Matching a target maximum zone-centre phonon frequency without LO shift within crystals that contain caesium

I look for a maximum zone-centre phonon frequency without LO shift of 192 cm⁻¹, within 20 cm⁻¹, among 10 crystals that contain caesium. Each candidate is calculated separately with PBE in Quantum ESPRESSO 7.5.

The volume per atom of every candidate is already known from earlier calculations. I list them here.

| candidate | structure | volume per atom (Å³) |
|---|---|---|
| CsBa2AsCl2 | P-6m2 | 39.365 |
| Cs2PbF6 | Fm-3m | 23.936 |
| Cs3BrCl2 | Immm | 46.186 |
| Cs2ScAgCl6 | Fm-3m | 29.701 |
| CsLiTeO4 | I-4 | 21.321 |
| Cs2AgAsCl6 | Fm-3m | 29.536 |
| Cs2PtCl6 | Fm-3m | 32.928 |
| CsTlI2 | P-3m1 | 52.327 |
| CsNaSe | P4/nmm | 34.673 |
| Cs4I3Br | Im-3m | 48.849 |

Among crystals that contain caesium, a larger volume per atom has mostly gone with a lower maximum zone-centre phonon frequency without LO shift in earlier results. This guides my choice. I begin with Cs2AgAsCl6 and get a maximum zone-centre phonon frequency without LO shift of 249 cm⁻¹. The result is above the target, so the next pick has a larger volume per atom. That is Cs2PtCl6, with 32.928 Å³, and it gives 318 cm⁻¹. The result for Cs2PtCl6 moved away from the target, against the rule of thumb. So the volume per atom is not all that counts. I continue. To lower the result, the next candidate has a larger volume per atom: CsBa2AsCl2 at 39.365 Å³, yielding 161 cm⁻¹. Linear estimate: the target lies near a volume per atom of 38.094 Å³. The closest remaining candidate is CsNaSe (34.673 Å³), which gives 183 cm⁻¹. This is the crystal I was looking for.